Choice of strain along [0001] under uniaxial stress for a target volume per atom of Pb3Se2S (P-3m1)

We search for the strain along [0001] under uniaxial stress that brings the volume per atom of Pb3Se2S (P-3m1) to 27.48 Å³, within 0.01 Å³, using PBEsol calculations in VASP. The available settings are limited to -1.5, -1, -0.5 and 0 %.

A first run at −1 % gives 27.39 Å³.

The value so far is too low. Since stretching a crystal usually gives it more volume, the next setting is −0.5 %, which gives 27.44 Å³.

A straight line through the two latest results meets the target near −0.10 %, so 0 % is run next. It gives 27.48 Å³.

With the target of 27.48 Å³ met within tolerance, no further run is needed. The search took three runs.

Summary of all runs in order of execution:

```
strain (%)  volume per atom (Å³)
−1                         27.39
−0.5                       27.44
0                          27.48
```